The density of crystals of space group I-4m2 that contain oxygen: locating a target value

Which crystal has a density of 6.40 g/cm³, within 0.10 g/cm³? There are 15 crystals of space group I-4m2 that contain oxygen to choose from. We calculate the density for one at a time, with PET-OMAD-S in UPET. The table lists the known mean atomic mass of each candidate.

| candidate | mean atomic mass (u) |
|---|---|
| LuScP2O8 | 34 |
| LaLuV2O8 | 45 |
| YScP2O8 | 27 |
| Zn2CdO3 | 49 |
| LaTaSiGeO8 | 46 |
| La3Mo2N3O4 | 60 |
| La2Ti3ZnO10 | 40 |
| NbWO4 | 57 |
| ZrHfO4 | 56 |
| Lu2VAsO8 | 50 |
| TiWO4 | 49 |
| HfTiO4 | 48 |
| La3Si2N3O4 | 48 |
| LiLaSb2O7 | 46 |
| TiSnO4 | 38 |

To choose, we look at earlier results for crystals of space group I-4m2 that contain oxygen. There, a higher density mostly goes with a higher mean atomic mass.

We start with TiSnO4. The result is 5.04 g/cm³. We are too low. A crystal with a higher mean atomic mass should help. Zn2CdO3 has 49 u and gives 6.15 g/cm³. By a linear estimate, the target needs a mean atomic mass of about 51 u. The nearest crystal left is Lu2VAsO8, with 50 u. Its value is 6.44 g/cm³. This is the crystal sought. We found it after three runs.